Selecting a crystal from crystals of space group Amm2 that contain sulfur by its formation energy

The formation energy of 11 crystals of space group Amm2 that contain sulfur is to be calculated with LDA in SIESTA, one candidate at a time, until one meets -0.663 eV/atom within 0.030 eV/atom. The following table collects the mean atomic mass, which is known in advance for all candidates.

| candidate | mean atomic mass (u) |
|---|---|
| Zn4SeS3 | 55 |
| Cd2Hg2TeSeS2 | 112 |
| NaTaS3 | 60 |
| LiTaS3 | 57 |
| MgPb5Se2S4 | 112 |
| GaAgSeS | 72 |
| ZnPb5Se2S4 | 116 |
| CdPb5Se2S4 | 120 |
| Na5LiS6 | 26 |
| Nb3Ag2TeS6 | 68 |
| TaAgS3 | 77 |

Earlier results for crystals of space group Amm2 that contain sulfur show that those with a higher mean atomic mass mostly have a higher formation energy, and this guided the choice of candidates. The search starts with Zn4SeS3, for which the formation energy is -0.869 eV/atom. This is too low, so a crystal with a higher mean atomic mass comes next: TaAgS3, whose mean atomic mass is 77 u. It gives -0.680 eV/atom. Its value matches the target of -0.663 eV/atom within the tolerance, so this crystal is the one the search was looking for.